Goal: find the biaxial strain in the (110) plane at which the density of BaTe (rock salt) reaches 4.94 g/cm³, within 0.01 g/cm³. We run PET-OMat-S calculations in UPET. The setup allows runs at -1.5, 0, +1.5 and +3 % and at no other settings.

We start at −1.5 % and get 5.03 g/cm³. So far the value is too high, and stretching a crystal usually lowers its density. This points to +1.5 % as the next setting. It gives 4.84 g/cm³. A straight line through the last two runs reaches the target at about −0.1 %. The nearest available setting is 0 %, and it gives 4.94 g/cm³. This meets the target of 4.94 g/cm³, so no further runs are needed.